I searched 13 crystals of space group P-62m for an elastic constant C11 of 46.8 GPa, allowing 10.0 GPa. The calculations were made with PET-OMat-S in UPET, one candidate after another. From earlier calculations, the volume per atom of every candidate is already known. The values are as follows.

```
candidate    volume per atom (Å³)
Li6CoSb2                   17.946
Sc3Te3N                    24.597
MnFeSb                     15.775
LaHf3Bi5                   40.829
CaLiP                      19.470
PdWSi                      14.550
Hf3P2S3                    19.569
NiRuSi                     12.509
HfIrSi                     15.840
Zr3Ta3NiGe2                18.069
Mo6Si2Ge                   14.992
ThIrPb                     23.921
Ti3P2S3                    16.985
```

The search was guided by a trend seen in earlier results for crystals of space group P-62m, namely that a larger volume per atom mostly comes with a lower elastic constant C11.

The first calculation, for NiRuSi, gave 316.7 GPa.

This value is too high. A larger volume per atom was called for, so I chose Sc3Te3N, at 24.597 Å³, which gave 80.8 GPa.

To bring the value down, the next crystal needed a larger volume per atom. I took LaHf3Bi5, with 40.829 Å³, and the result was 42.3 GPa.

That result identifies the crystal I was looking for, and no further candidates were examined.